Screening crystals of the NiAs type by volume per atom

The task is to find which of 12 crystals of the NiAs type has a volume per atom of 14.824 Å³, within 0.300 Å³. We calculate the volume per atom for one candidate at a time with MACE-MPA-0 in MACE 0.3.16. Before starting, here is the mean atomic mass of every candidate, taken as known.

| candidate | mean atomic mass (u) |
|---|---|
| NbTe | 110 |
| MnAs | 65 |
| FeS | 44 |
| TiS | 40 |
| SiGe | 50 |
| GaSe | 74 |
| MoS | 64 |
| IrSn | 155 |
| FeSe | 67 |
| NbP | 62 |
| FeTe | 92 |
| WP | 107 |

For crystals of the NiAs type, earlier results suggest that the mean atomic mass and the volume per atom rise together: a higher mean atomic mass mostly means a larger volume per atom. The choice of candidate follows this rule.

The first candidate is SiGe, and its volume per atom comes out as 18.379 Å³.

To bring the result down, we choose TiS, whose mean atomic mass of 40 u is lower. Its result is 14.841 Å³.

This crystal meets the target of 14.824 Å³ within the tolerance, so we stop after two runs.